Using PET-OMat-S+D3(BJ) in UPET 0.3.1, the volume per atom is calculated candidate by candidate until one of the 11 crystals of space group I-4 comes within 0.6 Å³ of 18.3 Å³. Below, each candidate is shown with its mean atomic mass, which is available in advance.

\begin{tabular}{lr}
\hline
candidate & mean atomic mass (u) \\
\hline
MgCdSn2P4 & 62 \\
MgCdSn2Sb4 & 108 \\
MgCdSn2As4 & 84 \\
AlGaCdSe4 & 75 \\
Ga4InAs5 & 77 \\
Cd5Te4Se & 115 \\
Mg2ZnHgTe4 & 103 \\
LiGeBS4 & 31 \\
YPS4 & 41 \\
YScGa2N4 & 41 \\
Ga4InAsP4 & 59 \\
\hline
\end{tabular}

Earlier results for crystals of space group I-4 show that those with a higher mean atomic mass mostly have a larger volume per atom. This guides the choice of candidates. The search begins with Cd5Te4Se, which gives 33.4 Å³. Since the value is above the target, a candidate with a lower mean atomic mass is chosen: YPS4, at 41 u. Its result is 22.3 Å³. The result exceeds the target. Moving to a lower mean atomic mass, the next candidate is LiGeBS4 (31 u), which gives 18.5 Å³. That is within the tolerance: the crystal sought is LiGeBS4, with 18.5 Å³, found after three runs.